### Hf3Nb5C2N6 (Amm2): matching a target mean nearest-neighbour distance through the biaxial strain in the (001) plane

The task was to find the biaxial strain in the (001) plane that brought the mean nearest-neighbour distance of Hf3Nb5C2N6 (Amm2) to 2.1958 Å, within 0.0010 Å. Each run was a PET-OMAD-S calculation done in UPET. We restricted ourselves to -1, 0, +1 and +2 %, because no calculations could be carried out at any other setting.

As a starting point we chose −1 %. The result was 2.1818 Å. We were too low at this stage. Since stretching a crystal usually moves its atoms apart, we moved to +1 %, on the side that should correct this. That run gave 2.1965 Å. That result fell within the tolerance of the target, and we ended the search after two runs.